The question here is at which biaxial strain in the (010) plane the minimum direct gap of BN (Fmm2) reaches 4.401 eV, within 0.020 eV. We answer it with rev-vdW-DF2 calculations in VASP. The available settings are limited to 0, +1.5, +3 and +4.5 %.

The first calculation is done at 0 %. It comes out at 4.497 eV. The value from the first run, made at one end of the range of settings, is too high. The remaining candidates all lie on one side of it. Taking +3 % next, we get 4.276 eV. A linear estimate from the last two runs points to about +1.3 %. The nearest setting we can use is +1.5 %, and it gives 4.387 eV. This is close enough to the target, and no further runs are needed.